**Search among zinc-doped crystals for a given substitution energy**

Of 13 zinc-doped crystals, the one whose substitution energy equals 0.981 eV to within 0.090 eV is to be identified. Calculations are done singly, with PET-OMat-S+D3(BJ) using UPET 0.3.1.

From previous calculations, the following values of the distance to the site's neighbours are known for the candidates.

```
candidate     crystal structure                      defect  mean distance to neighbours (Å)
Sc2AlGaO6                    R3  Zn-doped, cell of 40 atoms                           2.1426
BiSb3Te3Se3                 R3m  Zn-doped, cell of 30 atoms                           2.8504
GaInAsP                    P3m1  Zn-doped, cell of 36 atoms                           2.3939
Mg2Ge              antifluorite  Zn-doped, cell of 24 atoms                           2.7021
GaAgO2                   Pna2_1  Zn-doped, cell of 32 atoms                           1.9649
CuAg3Cl4                  P-43m  Zn-doped, cell of 32 atoms                           2.2970
Al2TeSe                    P3m1  Zn-doped, cell of 32 atoms                           2.5227
AlGaIn2SbAs3                 Pm  Zn-doped, cell of 32 atoms                           2.4975
LaGaO3                     R-3c  Zn-doped, cell of 30 atoms                           2.0601
Ga3InTe4                   P3m1  Zn-doped, cell of 32 atoms                           2.6405
GaAl3N4                   P-43m  Zn-doped, cell of 32 atoms                           2.0221
InSe                      P-6m2  Zn-doped, cell of 32 atoms                           2.5294
Al3As2P                   I-4m2  Zn-doped, cell of 30 atoms                           2.4079
```

In earlier work on zinc-doped crystals, crystals with a larger distance to the site's neighbours have mostly shown a lower substitution energy. The next candidate is chosen with this in mind.

1. The search began with Zn-doped Sc2AlGaO6. Its substitution energy came out as 2.329 eV.
2. The result exceeds the target. The next candidate is therefore Zn-doped Al3As2P, whose distance to the site's neighbours is larger at 2.4079 Å. Its result was 1.044 eV.

The result for Zn-doped Al3As2P, 1.044 eV, meets the target. It was found after two runs.